The aim was to find the thickness of a film with (001) faces at which the mean nearest-neighbour distance of AgP2 (P2_1/c) reached 2.2438 Å, within 0.0010 Å. Calculations with PBEsol in VASP were used. Runs were possible only at 3.6, 7.1, 10.7 and 14.2 Å.

Run 1 was made at 3.6 Å and gave 2.2328 Å.

An initial value below the target, obtained at the limit of the range, left settings on only one side to try. Next was 7.1 Å: 2.2439 Å.

This was close enough to 2.2438 Å to end the search. In total it took two runs.